### Finding the biaxial strain in the (0001) plane that gives Ga6TeSe3S2 (P321) a chosen mean nearest-neighbour distance

We want to find the biaxial strain in the (0001) plane at which Ga6TeSe3S2 (P321) has a mean nearest-neighbour distance of 2.4146 Å, give or take 0.0010 Å. To do so, we run calculations with PBE+D3(BJ) in GPAW. It helps to keep in mind that the calculations cover just -3.6, -2.4, -1.2 and 0 %, and nothing beyond these settings.

The search opens at 0 %, with a result of 2.4415 Å. With the current result too high, physics offers a clear hint: stretching a crystal usually moves its atoms apart. Following that hint, the search moves to -1.2 %, which gives 2.4322 Å.

Drawing a straight line through the two most recent results points to about -3.5 %. We take the closest setting, -3.6 %, and get 2.4144 Å. That result lies within the tolerance, and the search ends here, after three runs.